The aim is to find the pressure at which the mean nearest-neighbour distance of CrNiSe2 (P-3m1) reaches 2.436 Å, within 0.003 Å. Calculations with PBEsol in VASP are used to answer this. Calculations are available only at the settings 0, 2.5, 5 and 7.5 GPa.

Starting at 0 GPa, the calculation produces 2.488 Å.

It is established that pressure usually brings the atoms closer together. Since the value so far is too high, the search moved to 2.5 GPa, where the calculation gave 2.469 Å.

A straight line through the last two runs reaches the target at about 6.8 GPa. The nearest available setting is 7.5 GPa, which gives 2.437 Å.

The result falls within the tolerance, which ends the search after three runs.